**Share of P replaced by As as a control parameter for the mean nearest-neighbour distance of B2SbP (P3m1)**

At which share of P replaced by As does the mean nearest-neighbour distance of B2SbP (P3m1) reach 2.081 Å, within 0.004 Å? This section answers the question with SevenNet-l3i5 calculations in SevenNet. Calculations are available only at 0, 33.3, 66.7 and 100 %.

The initial run is made at 33.3 % and gives 2.067 Å. A value below the target after one run leaves the direction open, so the next run is placed at 66.7 %. The result is 2.083 Å. This meets the target 2.081 Å within the tolerance, and no further run is needed. By interpolation between the runs, the setting for exactly 2.081 Å is about 62.5 %.